# Which biaxial strain in the (111) plane gives Al3GaP4 (P-43m) the strain normal to the plane we want

Take Al3GaP4 (P-43m). Which biaxial strain in the (111) plane gives it a strain normal to the plane of 0.81 %, to within 0.08 %? We'll find out by running PBE in Quantum ESPRESSO. The choices are -1.6, -0.8, +0.8 and +1.6 %. Those are the only settings we can run.

The first run is at +1.6 %, and it gives -0.76 %. Right now we are too low. Here is the physics: a crystal that is stretched in a plane usually gets thinner across it. That points to +0.8 %. The result is -0.35 %. Draw a straight line through the last two runs. It hits the target at about -1.46 %. The nearest setting we can use is -1.6 %. There we get 0.82 %. This one is within the tolerance. So we are finished. It took three runs.